At which strain along [001] under uniaxial stress does the density of Bi2SeO2 (I4/mmm) come to 9.111 g/cm³, within 0.009 g/cm³? We answered this with PET-OMat-S calculations in UPET. Only -1.5, -0.75, 0, +0.75 and +1.5 % are available as settings for the runs.

The first run, at +0.75 %, gives 9.162 g/cm³.

The current result is too high. Because stretching a crystal usually lowers its density, the search moved to +1.5 %, which gave 9.112 g/cm³.

This lies within the tolerance, which ends the search after two runs.